The goal is the strain along [1-100] under uniaxial stress at which NbWTe4 (P-6m2) has a volume per atom of 26.13 Å³, to within 0.02 Å³. Runs use rev-vdW-DF2 in VASP. Runs are only possible at the settings -2, -1, 0, +1 and +2 %.

The search begins at +2 %, with a result of 26.25 Å³. So far the result is too high. It is known that stretching a crystal usually gives it more volume, so +1 % is the next setting to try. It gives 26.12 Å³. The result lies within the tolerance, and the search ends after two runs.